Problem: which of the 10 crystals with the wurtzite structure has a maximum zone-centre phonon frequency without LO shift of 378.94 cm⁻¹, to within 10.00 cm⁻¹? The maximum zone-centre phonon frequency without LO shift is calculated with LDA in VASP 6.6.1, one candidate at a time.

The following table lists the bulk modulus for each candidate, taken from earlier calculations.

| candidate | bulk modulus (GPa) |
|---|---|
| ZnS | 85.92 |
| GaP | 89.91 |
| BN | 402.05 |
| InAs | 60.15 |
| CdTe | 46.08 |
| ZnO | 162.14 |
| AlAs | 75.38 |
| ZnTe | 54.96 |
| SiGe | 85.05 |
| ZnSe | 71.22 |

We are guided by earlier results for crystals with the wurtzite structure: where the bulk modulus is higher, the maximum zone-centre phonon frequency without LO shift is mostly higher as well.

Starting with CdTe, the calculated maximum zone-centre phonon frequency without LO shift is 150.51 cm⁻¹.

Since the value falls short of the target, we choose a higher bulk modulus: ZnO (162.14 GPa), which gives 555.39 cm⁻¹.

The linear estimate for the bulk modulus is about 111.56 GPa. The nearest candidate left is GaP (89.91 GPa), giving 373.83 cm⁻¹.

That is close enough to the target, so this crystal is the answer.